The share of Ag replaced by Ni is sought at which AlAg (R-3m) has a lattice parameter a of 2.763 Å within 0.010 Å. Each run is a PBE calculation in VASP. The choice of setting is restricted to 0, 25, 50, 75 and 100 %.

At 100 %, the first result is 2.728 Å. The first run used an extreme setting and gave a value that is too low, which leaves settings on one side only. The next is 50 %, giving 2.845 Å. The last two runs, joined by a straight line, reach the target at about 85 %. The run at 75 %, the nearest setting, yields 2.784 Å. The search ends without a match. Settings 75 % and 100 % are neighbours whose results bracket 2.763 Å, yet both fall outside the tolerance. Closest is 75 %, at 2.784 Å, and a straight line between the two results meets the target near 84 %.

The following table collects each run described, in chronological order.

| share replaced (%) | a (Å) |
|---|---|
| 100 | 2.728 |
| 50 | 2.845 |
| 75 | 2.784 |